Among 11 crystals that contain gallium, a crystal with a band gap of 1.547 eV, within 0.070 eV, is sought. Candidates are calculated one after the other with revTPSS in VASP 6.6.1. Relaxation of the crystal structures was carried out earlier with PBEsol.

Known values of the mean atomic mass are available for every candidate, as listed here.

```
candidate         mean atomic mass (u)
Ga4CdAu (Pmn2_1)                    98
AlGa5P6 (Cm)                        47
Ga3InAs4 (P-43m)                    78
Li4ZnGaAg2 (R3m)                    47
Al3GaO6 (R3)                        25
GaAs (wurtzite)                     72
GaInO3 (R3c)                        47
Ga3In5 (Pmmm)                       98
GaIn3AsP3 (Pmm2)                    73
GaInSbN (Pm)                        80
Ga2BSb3 (P3m1)                      86
```

Earlier results for crystals that contain gallium show that those with a higher mean atomic mass mostly have a smaller band gap. This trend is used to guide the choice of candidates. A first calculation was made for GaAs, giving 0.577 eV. To bring the result up, a candidate with a lower mean atomic mass is needed. The next calculation is for AlGa5P6, with a mean atomic mass of 47 u, and gives 1.531 eV. Since this crystal meets the target, it is taken as the result of the search, which required two runs.